# Tuning the mean nearest-neighbour distance of LiScTe2 (R3m) by share of Te replaced by Se

This section asks which share of Te replaced by Se gives LiScTe2 (R3m) a mean nearest-neighbour distance of 2.4920 Å, within 0.0100 Å, and answers it with PET-OMat-S+D3(BJ) calculations in UPET 0.3.1. Calculations can be done at 0, 25, 50, 75 and 100 % and at no other setting.

The first value, obtained at 25 %, is 2.6561 Å. With the value too high and the direction unknown after one run, the next run is at 50 %. It yields 2.6149 Å. The last step went the right way but not far enough, so the next run is at 100 %, further on. It gives 2.4952 Å. With this value the target of 2.4920 Å is met, and no further run is needed.